This section determines the share of Ga replaced by Al at which GaAs (zinc blende) has a volume per atom of 23.49 Å³, to within 0.02 Å³, using PW91 calculations in GPAW. I could run the calculations only at the following settings: 0, 25, 50, 75 and 100 %.

The starting point was 25 %, where the value came out as 23.79 Å³. Too high a value and no indication of direction led to a second run, at 0 %, which yielded 23.89 Å³.

A linear estimate from the last two results puts the target near 100 %. I used the closest available setting, 100 %, which gave 23.50 Å³. With this value inside the tolerance, I ended the search, having made three runs.